The substitution energy across aluminium-doped crystals: a search for a set value

This search looks for a crystal with a substitution energy of −0.88 eV, within 0.10 eV, among 15 aluminium-doped crystals. Each candidate is calculated separately with MACE-MPA-0 as implemented in MACE.

The table below lists the change in volume per atom of each candidate, taken from earlier calculations.

| candidate | crystal structure | defect | change in volume (%) |
|---|---|---|---|
| CdSiTeC | R3m | Al-doped, cell of 28 atoms | −2.101 |
| Si7Ge5 | Cm | Al-doped, cell of 24 atoms | 0.835 |
| SiGe2Sn | R3m | Al-doped, +3% biaxial strain in the (0001) plane, cell of 28 atoms | −0.408 |
| ZnSe | zinc blende | Al-doped, cell of 32 atoms | −0.478 |
| Si3GeSn2N8 | Pm | Al-doped, cell of 28 atoms | 1.552 |
| Zn2CdS3 | P3m1 | Al-doped, cell of 24 atoms | −3.158 |
| Si3Ge11 | R3m | Al-doped, cell of 42 atoms | 0.614 |
| GeSn2Te4 | P-1 | Al-doped, cell of 35 atoms | −0.853 |
| MgHgS2 | P-4m2 | Al-doped, cell of 32 atoms | −1.903 |
| Pb5Se4S | R-3m | Al-doped, cell of 30 atoms | −2.363 |
| Zn3Pt3Ge2 | Pm | Al-doped, cell of 32 atoms | 0.051 |
| Ni2PtIrSi4 | Pm | Al-doped, cell of 32 atoms | 1.384 |
| CoNi2Si6 | Immm | Al-doped, cell of 36 atoms | 0.438 |
| Zn4BeTe4Se | R3m | Al-doped, cell of 30 atoms | −0.732 |
| Si5SnC6 | P31m | Al-doped, cell of 36 atoms | 0.895 |

Earlier results show that for aluminium-doped crystals the substitution energy is mostly higher when the change in volume per atom is larger. The choice of candidates follows this trend.

For the first candidate, Al-doped Pb5Se4S, the substitution energy comes out as 0.20 eV. This is above the target, so a crystal with a smaller change in volume per atom is taken next: Al-doped Zn2CdS3, with a change in volume per atom of −3.158 %. It gives −0.87 eV. With this result the target of −0.88 eV is met within the tolerance, and the search among the crystals ends here.